Finding the biaxial strain in the plane normal to [001] that gives GaCuSe2 (chalcopyrite) a chosen energy above the undeformed crystal

The target is an energy above the undeformed crystal of 11 meV/atom for GaCuSe2 (chalcopyrite), within 1 meV/atom. The setting to vary is the biaxial strain in the plane normal to [001]. Each run uses LDA in the unnamed code. We can run the calculation at -3, -2.25, -1.5 and -0.75 %, and at no other setting.

At -0.75 %, the first run yields 1 meV/atom. The value so far is too low. We know that the energy rises as the crystal is deformed further. The next setting is therefore -1.5 %. It gives 3 meV/atom. The direction was right, the step too short. We go on to -2.25 %. The value is 6 meV/atom. The value moved toward the target but fell short of it. We go further, to -3 %. The result is 11 meV/atom. This matches the target of 11 meV/atom within the tolerance. The search ends after four runs.